Tuning the mean nearest-neighbour distance of CaMg2Sb2 (P-3m1) through the biaxial strain in the (0001) plane

Question: at which biaxial strain in the (0001) plane does the mean nearest-neighbour distance of CaMg2Sb2 (P-3m1) reach 2.9337 Å, within 0.0030 Å? Calculations with PBEsol in VASP answer it. The only available settings are -1.5, -0.75, 0, +0.75 and +1.5 %.

The first run, at 0 %, gives 2.9201 Å.

The value so far is too low. Since stretching a crystal usually moves its atoms apart, the next run uses +0.75 %, which gives 2.9340 Å.

The run at +0.75 % gives 2.9340 Å, which meets the target of 2.9337 Å.

An interpolation between runs gives about +0.734 % for exactly 2.9337 Å.